**Searching crystals of space group P4/mmm that contain bismuth for a target density of states near the Fermi level**

Goal of this workflow: among 8 crystals of space group P4/mmm that contain bismuth, find one whose density of states near the Fermi level is within 0.01 states/eV per atom of 0.32 states/eV per atom. The candidates are calculated one at a time in Elk at the LDA level. Structure relaxation was done in an earlier step, using PBEsol.

Each candidate's mean atomic mass is available from the outset and is listed below.

| candidate | mean atomic mass (u) |
|---|---|
| NaBi | 115.98 |
| AlTlBi2 | 162.33 |
| CsBi | 170.94 |
| LiBi | 107.96 |
| TlAuBi2 | 204.83 |
| ZnSiBi2 | 127.86 |
| InTlBi2 | 184.29 |
| GaTlBi2 | 173.02 |

Among crystals of space group P4/mmm that contain bismuth, a higher mean atomic mass has mostly gone with a higher density of states near the Fermi level in earlier results, and the search uses this to choose candidates.

For AlTlBi2, the first candidate, we get 0.48 states/eV per atom.

The result is above the target. Next is LiBi, whose mean atomic mass is lower at 107.96 u, and it comes out at 0.32 states/eV per atom.

Since the value is within the tolerance, this is the crystal the search was meant to find.